This entry looks for an elastic constant C11 of 188 GPa, to within 20 GPa, among 12 crystals of space group P6/mmm, calculating one candidate at a time with LDA in VASP. The table below collects the mean nearest-neighbour distance of each candidate, known from previous calculations.

| candidate | mean nearest-neighbour distance (Å) |
|---|---|
| WO3 | 1.8968 |
| TiB2 | 1.9363 |
| BaLi5 | 3.0901 |
| MgB2 | 1.9914 |
| Ta | 2.6777 |
| Ti | 2.6341 |
| Hf | 2.8793 |
| HfB2 | 2.0228 |
| RbC8 | 1.6103 |
| Zr | 2.9252 |
| MgTiB4 | 1.9635 |
| NbB2 | 1.9902 |

Within crystals of space group P6/mmm, earlier results mostly pair a larger mean nearest-neighbour distance with a lower elastic constant C11. The selection follows this. A first calculation on MgTiB4 returns 600 GPa. The result lies above the target, so the search moves to a larger mean nearest-neighbour distance. Hf, at 2.8793 Å, gives 218 GPa. A linear estimate from the last two results places the target near a mean nearest-neighbour distance of 2.9512 Å. The closest remaining candidate is Zr (2.9252 Å), which gives 182 GPa. Zr meets the target with 182 GPa, after three runs.